Which of 13 crystals of space group Pm that contain tin has a shear modulus of 30.8 GPa, within 3.0 GPa? Candidates are calculated one at a time with SevenNet-l3i5 in SevenNet.

Earlier calculations provide the mean nearest-neighbour distance for all candidates, as listed below.

| candidate | mean nearest-neighbour distance (Å) |
|---|---|
| Ca2ZrSnO6 | 2.11 |
| Si5GeSn2 | 2.46 |
| SiGeSnN4 | 1.85 |
| ZrHfGeSnO8 | 2.02 |
| ZrHf2SnO8 | 2.07 |
| Si5Sn3 | 2.47 |
| Si2Ge3SnN8 | 1.81 |
| Ge3SnTe2S2 | 2.63 |
| SiGe2Sn3N8 | 1.90 |
| In3Ag2AuSn2 | 2.85 |
| Pd3PtGe2Sn2 | 2.62 |
| ZrGeSn2O8 | 2.02 |
| Si3Ge3Sn2 | 2.47 |

The choice was guided by earlier results for crystals of space group Pm that contain tin, in which a larger mean nearest-neighbour distance mostly comes with a lower shear modulus. The first candidate is SiGeSnN4, with a shear modulus of 57.0 GPa. The result is too high, so a crystal with a larger mean nearest-neighbour distance is chosen next: Ca2ZrSnO6, with 2.11 Å. It gives 43.4 GPa. A straight line through the last two results puts the target at a mean nearest-neighbour distance of about 2.35 Å. Of the candidates left, Si5GeSn2 comes nearest, with 2.46 Å, and it gives 31.1 GPa. This is the crystal being searched for, and the search ends after three runs.